Adjusting pressure to set the density of ScCo (CsCl type)

The question was at which pressure the density of ScCo (CsCl type) reached 6.09 g/cm³, within 0.02 g/cm³. It was answered with PBEsol calculations in the unnamed code. Runs were available for -2, -1, 0, 0.3, 0.7, 1.5, 3, 5, 7.5 and 10 GPa, and only for these.

The search began at 0 GPa, which gave 5.95 g/cm³. The result up to this point was too low, and pressure raises the density. The search accordingly moved to 3 GPa, where the value was 6.08 g/cm³. The target was reached at 3 GPa, with 6.08 g/cm³. The search took two runs.